AgW3 (P2/m): finding the biaxial strain in the (001) plane that gives the wanted volume per atom

The task: find the biaxial strain in the (001) plane at which AgW3 (P2/m) has a volume per atom of 16.39 Å³, within 0.01 Å³. We use PBE in VASP for each run. Keep the available settings in mind. They are -0.5, 0, +0.5 and +1 %, and nothing in between.

The first run, at 0 %, gives 16.45 Å³.

The last value was too high. Since stretching a crystal usually gives it more volume, the right move is toward -0.5 %. The result there is 16.39 Å³.

The search ends here, after two runs, since this result meets the target within the tolerance.